Which of these 14 films with (11-20) faces comes to an electron affinity of 1.257 eV, within 0.100 eV? Each is calculated in turn with vdW-DF-cx using SIESTA 5.4.2. A relaxation with PBE preceded these calculations and fixed the structures.

Previous calculations supply the following values of band gap:

```json
[
  {"candidate": "ZnSiN2(11-20)", "crystal structure": "R3m", "film": "9.2 Å", "band gap (eV)": 1.20},
  {"candidate": "BaSrO2(11-20)", "crystal structure": "R-3m", "film": "5.7 Å", "band gap (eV)": 0.95},
  {"candidate": "Sc2Al3N5(11-20)", "crystal structure": "–", "film": "8 Å, Sc at the surface", "band gap (eV)": 2.30},
  {"candidate": "AlN(11-20)", "crystal structure": "wurtzite", "film": "4.7 Å", "band gap (eV)": 2.04},
  {"candidate": "Ga3AsP2(11-20)", "crystal structure": "P3m1", "film": "7.9 Å", "band gap (eV)": 1.20},
  {"candidate": "Zn2CdHgS4(11-20)", "crystal structure": "P3m1", "film": "8.0 Å", "band gap (eV)": 1.89},
  {"candidate": "MgZn2Te3(11-20)", "crystal structure": "P3m1", "film": "6.7 Å", "band gap (eV)": 2.18},
  {"candidate": "ZnBe3Te2S2(11-20)", "crystal structure": "R3m", "film": "7.7 Å", "band gap (eV)": 2.21},
  {"candidate": "GaInSb2(11-20)", "crystal structure": "P3m1", "film": "4.5 Å", "band gap (eV)": 1.40},
  {"candidate": "AlBN2(11-20)", "crystal structure": "P3m1", "film": "7.1 Å", "band gap (eV)": 2.11},
  {"candidate": "CsRbICl(11-20)", "crystal structure": "R3m", "film": "7.7 Å", "band gap (eV)": 3.58},
  {"candidate": "CdHgSeS(11-20)", "crystal structure": "P3m1", "film": "8.6 Å", "band gap (eV)": 1.38},
  {"candidate": "GaInN2(11-20)", "crystal structure": "R3m", "film": "6.8 Å", "band gap (eV)": 0.85},
  {"candidate": "Al4SiC2(11-20)", "crystal structure": "R-3m", "film": "3.6 Å", "band gap (eV)": 0.70}
]
```

Within films with (11-20) faces, earlier results link a larger band gap to a smaller electron affinity in most cases. This points the search to the next candidate.

1. The calculation for Al4SiC2(11-20), the first candidate, gives 3.650 eV.
2. This is too high, so a crystal with a larger band gap is next: ZnBe3Te2S2(11-20), with 2.21 eV. It gives 3.409 eV.
3. The result is above the target. We turn to CsRbICl(11-20), whose band gap is larger at 3.58 eV, and obtain 1.190 eV.

With a value this close to the target of 1.257 eV, this crystal is the answer, found after three runs.